**Matching a target density within crystals that contain scandium**

Using PBEsol in CP2K 2026.2, we calculate the density of 10 crystals that contain scandium one by one until one reaches 7.961 g/cm³ within 0.200 g/cm³. Each candidate comes with a known mean atomic mass, listed below.

| candidate | mean atomic mass (u) |
|---|---|
| ScAg3C (Pm-3m) | 76 |
| Sc2AlGaO6 (R3) | 28 |
| Sc3AlO6 (R3) | 26 |
| Sc2AlInN4 (I-4m2) | 36 |
| ScCuW2O8 (C2/c) | 50 |
| ScNi2Si2 (I4/mmm) | 44 |
| Sc2O3 (R-3c) | 28 |
| ScNbPb4 (I422) | 161 |
| MgSc4P4O (P-43m) | 34 |
| ScGaCu2O4 (P-3m1) | 38 |

The choice follows a trend in earlier results for crystals that contain scandium: a higher mean atomic mass usually comes with a higher density.

The search starts with MgSc4P4O and yields 3.058 g/cm³.

The result falls short of the target. We therefore pick ScNbPb4, whose mean atomic mass is higher at 161 u, and obtain 10.407 g/cm³.

The result exceeds the target. We therefore pick ScAg3C, whose mean atomic mass is lower at 76 u, and obtain 7.889 g/cm³.

The search therefore ends with this crystal after three runs.